Among 12 crystals that contain zirconium, the task is to find one with a band gap of 3.246 eV, within 0.100 eV. Candidates were run with HLE17 in VASP 6.6.1, one by one. Be aware that the structures were not relaxed with the same method. The relaxation was done earlier with HSE06. Below are the candidates with their mean atomic mass, a property known in advance.

```
candidate         structure  mean atomic mass (u)
ZrHf2SiC4              P3m1                    66
ZrGeO4               I4_1/a                    38
ZrSnO4              P-42_1m                    46
ZrSnO4                 Pmmm                    46
Ba2ZrTiO6              P4mm                    51
SrZrN2                 R-3m                    52
Zr3TiO8               I-42m                    37
Ba2ZrTiO6              Cmcm                    51
BaZrO3     cubic perovskite                    55
ZrSnO4               I4_1md                    46
ZrO2                 P2_1/c                    41
ZrSnO4                 Pmm2                    46
```

Within crystals that contain zirconium, the mean atomic mass and the band gap have mostly moved in opposite directions in earlier results: a higher mean atomic mass, a smaller band gap. That helps decide where to look. The search begins with ZrHf2SiC4, which gives 1.482 eV. That is too low, so a crystal with a lower mean atomic mass comes next: Ba2ZrTiO6 (P4mm), with a mean atomic mass of 51 u. It gives 2.599 eV. The last two results, joined by a straight line, suggest a mean atomic mass of about 42 u. The nearest candidate still available is ZrO2 at 41 u. It gives 4.026 eV. Since the value is too high, the next candidate should have a higher mean atomic mass. That is ZrSnO4 (P-42_1m), at 46 u, and it yields 3.310 eV. The search is finished: this is the crystal that was sought, found after four runs.